A crystal with the wanted density among crystals of three elements

This search covers 14 crystals of three elements. The aim is a density of 3.1 g/cm³, within 0.1 g/cm³, calculated with GFN1-xTB in tblite, one crystal after another.

Each candidate comes with a known mean atomic mass, as follows:

```
candidate,mean atomic mass (u)
Al2AsP (Pm),39.96
Ga4As3N (R3m),64.71
In8As7P (I-42m),92.12
Si4GeSn (Imm2),50.61
Al5As4P (I-4m2),46.56
AlGa2As3 (P-4m2),65.20
SiGe2Sn (P3m1),73.01
B4AsP3 (Amm2),26.39
Ga2InP3 (Cmc2_1),57.86
Al2In3P5 (Cm),55.33
AlGa4As5 (Imm2),68.05
B3AsN2 (P3m1),22.56
CuAg3I4 (R-3m),111.84
Ge5Sn2Pb (R3m),100.97
```

Within crystals of three elements, earlier results show that a higher mean atomic mass mostly means a higher density. The search relies on this rule for these crystals only.

1. First candidate: Si4GeSn. Its density comes out at 3.5 g/cm³.
2. The result lies above the target. Next is Al5As4P, whose mean atomic mass is lower (46.56 u), and it yields 3.6 g/cm³.
3. Al5As4P breaks the expected trend and moves the value away from the target. We note that the mean atomic mass is not everything and continue. We need a lower value and turn to Al2AsP, with a lower mean atomic mass of 39.96 u. It returns 3.1 g/cm³.

That settles it. This crystal is the one sought, found after three runs.